Task: among 10 crystals that contain sulfur, identify one whose band gap is 5.55 eV to within 0.10 eV. The band gap is obtained with HSE06 calculations in VASP, one crystal at a time. All structures were first relaxed using r2SCAN.

Known values of mean atomic mass for the candidates:

<table>
<tr><th>candidate</th><th>structure</th><th>mean atomic mass (u)</th></tr>
<tr><td>Rb2ZnSeSO6</td><td>R-3m</td><td>40.3</td></tr>
<tr><td>GaCuHg2S4</td><td>I-42m</td><td>82.8</td></tr>
<tr><td>CuAg2Se2C3SN3</td><td>Cm</td><td>45.6</td></tr>
<tr><td>LiTaS3</td><td>R3c</td><td>56.8</td></tr>
<tr><td>Zn3Se2S</td><td>Immm</td><td>64.4</td></tr>
<tr><td>Au2Pd10SeS</td><td>I4/mmm</td><td>112.1</td></tr>
<tr><td>LaSO</td><td>Cmce</td><td>62.3</td></tr>
<tr><td>Ca3GeS</td><td>Imma</td><td>45.0</td></tr>
<tr><td>Ag3SF2</td><td>Immm</td><td>65.6</td></tr>
<tr><td>Cu2HgSiS4</td><td>Pmn2_1</td><td>60.5</td></tr>
</table>

For crystals that contain sulfur, earlier results show the band gap is mostly smaller where the mean atomic mass is higher. That points the way.

The first candidate is Au2Pd10SeS. Its band gap comes out at 0.00 eV. Too low. We therefore take Ca3GeS, whose mean atomic mass is lower (45.0 u), and obtain 1.02 eV. The result is too low, so a crystal with a lower mean atomic mass comes next: Rb2ZnSeSO6, with a mean atomic mass of 40.3 u. It gives 5.49 eV. This is the crystal we were looking for, so the search ends here.